At which biaxial strain in the (0001) plane does the electronic permittivity of SrCeO3 (P3m1) come to 5.606, within 0.006? We settle this by calculations with PBE in VASP 6.6.1. Calculations are available only at the following settings: -3, -2, -1 and 0 %.

The first run, at 0 %, gives 5.718.

Starting at the limit of the range, the first run gave too high a value. The remaining settings all lie on one side of it. Of these, -1 % comes next. Its run gives 5.671.

Following a straight line through the previous two results leads to about -2.4 %, so the next run is at -2 %. It gives 5.633.

A linear estimate from the last two points puts the target near -2.7 %, so we run at -3 %, the closest setting, and obtain 5.606.

This is close enough to 5.606 to end the search, which took four runs in total.